Target: a change in volume per atom of −8.3 % ± 1.0 % for TaVS5 (Pm), by adjusting the pressure. Calculations: PBEsol, GPAW. Only the settings 3, 6, 9 and 12 GPa are available for runs.

At 9 GPa, the calculation gives −18.5 %. The result lies below the target. To find the direction, a second run at 3 GPa follows, giving −5.7 %.

The target is bracketed by 3 GPa and 9 GPa. Running at 6 GPa yields −12.7 %. Neither 3 GPa nor 6 GPa gives a result within the tolerance, although the target −8.3 % lies between them and no setting lies in between. Of the two, 3 GPa is closer, with −5.7 %. A linear estimate places the target at about 4.1 GPa.